### Matching a target Debye temperature within crystals that contain nickel

Question: which of the 13 crystals that contain nickel reaches a Debye temperature of 205 K, within 10 K? It is answered by calculating one candidate at a time with PET-OMat-S in UPET 0.3.1. Given data: the volume per atom of every candidate, taken from earlier calculations.

<table>
<tr><th>candidate</th><th>structure</th><th>volume per atom (Å³)</th></tr>
<tr><td>CoNi2Pt3</td><td>P2/m</td><td>13.359</td></tr>
<tr><td>NiCuAg2Au4Sn4</td><td>C2/m</td><td>19.794</td></tr>
<tr><td>MnNiTeSe</td><td>P3m1</td><td>18.787</td></tr>
<tr><td>HfNi2</td><td>cubic Laves</td><td>13.703</td></tr>
<tr><td>AlNi2Cu</td><td>Pmm2</td><td>11.671</td></tr>
<tr><td>MnCoNi4Pt2</td><td>Pmm2</td><td>12.442</td></tr>
<tr><td>AlCoNi</td><td>I4mm</td><td>11.546</td></tr>
<tr><td>MnFe2Ni8Pt</td><td>P4mm</td><td>11.537</td></tr>
<tr><td>MnFe2Co3Ni2</td><td>Pmmm</td><td>11.133</td></tr>
<tr><td>NiRhRu</td><td>I4mm</td><td>12.951</td></tr>
<tr><td>NiPdBiSb</td><td>P3m1</td><td>20.366</td></tr>
<tr><td>MnCr2Ni2Pt3</td><td>Cmmm</td><td>13.475</td></tr>
<tr><td>Al6Ni2CuPt</td><td>P3m1</td><td>14.768</td></tr>
</table>

Since earlier results for crystals that contain nickel mostly pair a larger volume per atom with a lower Debye temperature, this trend directs the search.

The first candidate is MnCr2Ni2Pt3, with a Debye temperature of 371 K. Too high. Next is MnNiTeSe, chosen for its larger volume per atom of 18.787 Å³, and it gives 203 K. Here the crystal meets the target of 205 K, and no further candidates need checking.